Searching among crystals that contain sulfur for a chosen band gap

Which of 12 crystals that contain sulfur reaches a band gap of 1.22 eV, within 0.10 eV? To answer this, I computed the band gap of one candidate at a time with HSE06+D3(BJ) in VASP. The crystal structures were relaxed beforehand with PBEsol. The candidates and their known mean atomic masses are shown in the table below.

| candidate | structure | mean atomic mass (u) |
|---|---|---|
| Mg2Zn2SeS3 | P3m1 | 44.32 |
| BeSO4 | I-4 | 17.51 |
| BeCdSeS | P3m1 | 58.11 |
| Li8SeS3 | Pm-3m | 19.22 |
| BiSbTe2S | Cm | 123.60 |
| RbNaS | P4/nmm | 46.84 |
| BaCuSF | P4/nmm | 62.98 |
| CdHgS2 | P3m1 | 94.28 |
| Cu2ZnSnS4 | I-4 | 54.93 |
| CdS | zinc blende | 72.23 |
| Hg3SeS2 | I-4m2 | 124.14 |
| ZnCu2SnSe2S2 | P1 | 66.66 |

Within crystals that contain sulfur, earlier calculations show that the band gap mostly moves against the mean atomic mass, such that a higher mean atomic mass means a smaller band gap. The search followed this trend. My first calculation was for Mg2Zn2SeS3, giving 3.24 eV. That is too high. Moving to a higher mean atomic mass, I calculated CdS, whose mean atomic mass is 72.23 u, and found 2.20 eV. A linear estimate from the last two results places the target near a mean atomic mass of 98.53 u. The nearest remaining candidate is CdHgS2, with 94.28 u, which gave 1.24 eV. This matches the target of 1.22 eV within the tolerance, so the search ended here after three runs.